This page tracks a search through 11 crystals of three elements for a linear thermal expansion coefficient at 300 K of 13.51 ×10⁻⁶/K within 0.80 ×10⁻⁶/K, with each candidate calculated separately in UPET at the PET-OMAD-S level. For each candidate, the shear modulus is known from earlier work, and the table below summarises it.

| candidate | structure | shear modulus (GPa) |
|---|---|---|
| Al2BP3 | Imm2 | 56.8 |
| Zr2VB6 | R-3m | 205.2 |
| ZrTi2C3 | I4/mmm | 156.8 |
| ZnHgSe2 | R3m | 19.6 |
| CaMg2Sb2 | P-3m1 | 26.6 |
| NaLi7Se4 | P-43m | 21.2 |
| KInSe2 | I4/mcm | 12.5 |
| Y3Ag2Ir | P-3m1 | 34.9 |
| HfTiB4 | Pmmm | 222.1 |
| Mg2HfB6 | R-3m | 156.0 |
| NiCuSn | I4/mmm | 47.1 |

Since earlier results for crystals of three elements show that those with a higher shear modulus mostly have a smaller linear thermal expansion coefficient at 300 K, we let the shear modulus guide which candidate comes next.

1. The search begins with Al2BP3, at 3.41 ×10⁻⁶/K.
2. Because the result is too low, we choose KInSe2 next, whose shear modulus of 12.5 GPa is lower. Its value is 35.91 ×10⁻⁶/K.
3. From a straight line through the previous two points, the target should correspond to a shear modulus near 43.0 GPa. NiCuSn, with 47.1 GPa, is the closest candidate left and comes out at 14.00 ×10⁻⁶/K.

This crystal therefore fulfils the search, which ends after three runs.